The pressure at which AlGaCu2O4 (P2/m) reaches a chosen density

The question is which pressure gives AlGaCu2O4 (P2/m) a density of 5.67 g/cm³, to within 0.02 g/cm³, and it is answered by PBE+D3 calculations in CP2K 2026.2. Here the available settings are 0, 2.5, 5, 7.5 and 10 GPa, and results exist for no others.

The search opens with a run at 0 GPa, which gives 5.58 g/cm³. The result up to now is too low. It is known that pressure raises the density, so the setting should be changed in that sense, and we therefore try 2.5 GPa, obtaining 5.67 g/cm³. This is within the tolerance, so the search ends here after two runs.